## Screening crystals that contain tungsten for a given formation energy

Among 11 crystals that contain tungsten, which one has a formation energy of -1.3579 eV/atom, within 0.0900 eV/atom? PBEsol calculations in GPAW 26.7.0 are run for one candidate at a time. Known mean atomic mass for each candidate:

```
candidate  structure  mean atomic mass (u)
WMo2Si6         C222                    60
FeNiW2O8          P2                    51
AgW             Cmme                   146
HfWO4         P4/nmm                    71
NiW2        fluorite                   142
WSe3          P2_1/c                   105
WSiGe           Ibam                    95
NbW4MoC6       P-6m2                    83
Na2TlWF6       Fm-3m                    55
HfNi4W          C2/m                   100
WPbO5           I4mm                    67
```

Trend for crystals that contain tungsten: higher mean atomic mass, mostly higher formation energy. Used to guide the search. Run 1 is HfNi4W. Its formation energy comes out as -0.2705 eV/atom. This is too high. The next candidate is WPbO5, whose mean atomic mass is lower, at 67 u. It gives -1.3719 eV/atom. This is the crystal searched for. The search ends.